**TiPtGe (half-Heusler): finding the share of Ge replaced by Si that gives a wanted density**

The aim here is to find the share of Ge replaced by Si at which TiPtGe (half-Heusler) has a density of 9.305 g/cm³, to within 0.050 g/cm³. The runs were done with PBEsol in VASP. Calculations are available only at the following settings: 0, 25, 50, 75 and 100 %.

At 25 %, the starting point, the result is 9.854 g/cm³.

That is too high, and one run alone does not show which way to move, so a second run was made at 75 %. It gives 9.318 g/cm³. That meets the target within the tolerance, which ends the search after two runs.